### Screening crystals of space group P3m1 for a target Young's modulus

The aim is to find, among 8 crystals of space group P3m1, a crystal whose Young's modulus is within 5.00 GPa of 218.40 GPa. Each candidate is calculated in turn with MACE-MPA-0 in MACE 0.3.16. The table lists the volume per atom of each candidate from previous calculations.

\begin{tabular}{lr}
\hline
candidate & volume per atom (Å³) \\
\hline
Al3CuPt4 & 14.9 \\
Be2CdHgS4 & 20.1 \\
GaInP2 & 23.9 \\
WSiC2 & 11.4 \\
HfMoC & 13.7 \\
Co3Ag2Ru & 13.8 \\
Al3NiPt & 15.1 \\
TaNb4CN4 & 11.1 \\
\hline
\end{tabular}

For crystals of space group P3m1, earlier results indicate that the Young's modulus is mostly lower where the volume per atom is larger. This guides the choice.

TaNb4CN4 comes first and gives 369.24 GPa. The value exceeds the target, so Al3NiPt, with a larger volume per atom of 15.1 Å³, comes next and gives 192.90 GPa. The straight line through the last two results reaches the target near a volume per atom of 14.5 Å³. The nearest candidate left is Al3CuPt4 (14.9 Å³), with 133.48 GPa. The result for Al3CuPt4 runs against the rule of thumb and lies further from the target, so more than the volume per atom matters. We continue. A smaller volume per atom should raise the result, so WSiC2 (11.4 Å³) is calculated next, giving 215.81 GPa. It is thus the crystal sought, identified after four runs.